### How to screen films that contain lutetium for a target surface energy

Here we look for a crystal with a surface energy of 0.88 J/m², within 0.02 J/m², among 12 films that contain lutetium. One candidate at a time is calculated with MACE-MPA-0 using MACE. The table below collects the mean nearest-neighbour distance for all candidates, known from earlier calculations.

| candidate | crystal structure | film | mean nearest-neighbour distance (Å) |
|---|---|---|---|
| LuNbO4(001) | P2_1 | 5.3 Å | 2.0124 |
| LuN(001) | rock salt | 7.0 Å | 2.3001 |
| LaLuO3(100) | Pnma | 9.0 Å | 2.1944 |
| LuAlO3(11-20) | R3c | 7.9 Å | 1.9205 |
| Lu2S3(0001) | R-3c | 6.0 Å | 2.5188 |
| LuInO3(100) | C2/m | 11.7 Å | 2.1562 |
| LuGa3(111) | Cu3Au type | 9.6 Å | 2.8831 |
| LuYInNi2(010) | Amm2 | 7.7 Å | 2.5946 |
| CsLuS2(11-20) | R-3m | 8.1 Å | 2.8259 |
| LuS(110) | rock salt | 7.5 Å | 2.6903 |
| LuTaO4(010) | C2/c | 10.9 Å | 1.9419 |
| NaLuSeS(110) | I4_1md | 11.9 Å | 2.6776 |

For films that contain lutetium, earlier results show a common pattern: when the mean nearest-neighbour distance is larger, the surface energy is mostly lower. Let's use that to pick candidates.

As a first try, LuYInNi2(010) gives 1.20 J/m². The value lies above the target. A crystal with a larger mean nearest-neighbour distance is therefore next: LuGa3(111), whose mean nearest-neighbour distance is 2.8831 Å. It gives 0.89 J/m². That value is close enough to the target of 0.88 J/m², and this crystal is the one the search was after. It took two runs.